## Screening crystals of space group P3m1 for a target minimum direct gap

Which of 10 crystals of space group P3m1 has a minimum direct gap of 0.97 eV within 0.03 eV? Candidates calculated in turn with optB88-vdW using SIESTA 5.4.2. Structures relaxed beforehand with rev-vdW-DF2. Listed below: candidates and mean atomic mass (known beforehand).

```
candidate    mean atomic mass (u)
ZrPtSe2S2                   84.73
Mo4Te7Se                   113.00
W3MoSe3S5                   87.06
Mo2Te3Se                   108.95
W4Te7Se                    142.29
ScGe2SbSe5                  78.54
PtSnSe2S2                   89.31
ScGe2SbS5                   52.48
AlGa2BN4                    29.16
W2Mo2Te5Se3                119.54
```

Earlier results for crystals of space group P3m1 show that a higher mean atomic mass mostly goes with a smaller minimum direct gap. This guides the choice of candidates here.

First candidate: Mo4Te7Se. Minimum direct gap: 0.56 eV. To bring the result up, W3MoSe3S5 is calculated next, with a lower mean atomic mass of 87.06 u. It gives 1.27 eV. A line through the last two points gives mean atomic mass near 98.02 u. PtSnSe2S2, at 89.31 u, is nearest. Result 1.16 eV. Too high, so the search moves to a higher mean atomic mass. Mo2Te3Se, with 108.95 u, gives 0.79 eV. Result of the search: none. The target was 0.97 eV, and the results together with the guiding rule narrowed the mean atomic mass of the wanted crystal to the range 89.31 u to 108.95 u. The untried candidates all lie outside it. Of the four runs made, the one for Mo2Te3Se came nearest, with 0.79 eV.